**Looking through crystals of two elements for the right effective hole mass**

Among 9 crystals of two elements, I looked for one with an effective hole mass of 0.58 mₑ, within 0.03 mₑ, calculating one at a time with rev-vdW-DF2 in VASP 6.6.1.

From calculations done before, the minimum direct gap of each candidate is as follows:

\begin{tabular}{lr}
\hline
candidate & minimum direct gap (eV) \\
\hline
SO2 (Aea2) & 3.21 \\
HgS (P3\_221) & 1.18 \\
AsI3 (R-3) & 1.96 \\
HgO (Pnma) & 1.41 \\
Sb2S3 (Pnma) & 1.22 \\
HgSe (Pnma) & 1.05 \\
MgCl2 (CdI2 type) & 5.39 \\
IF3 (Cmc2\_1) & 1.79 \\
TeI2 (rutile) & 0.70 \\
\hline
\end{tabular}

To choose, I relied on what earlier results show for crystals of two elements: where the minimum direct gap is larger, the effective hole mass is mostly larger too.

I started with AsI3, which gave 0.94 mₑ.

Too high, so I picked TeI2, whose minimum direct gap of 0.70 eV is smaller. Its result was 0.48 mₑ.

Going by a straight line through the last two results, a minimum direct gap of about 0.97 eV should hit the target. That made HgSe, with 1.05 eV, the next choice, and it gave 0.58 mₑ.

Since this is within the tolerance, this crystal is the answer, found after three runs.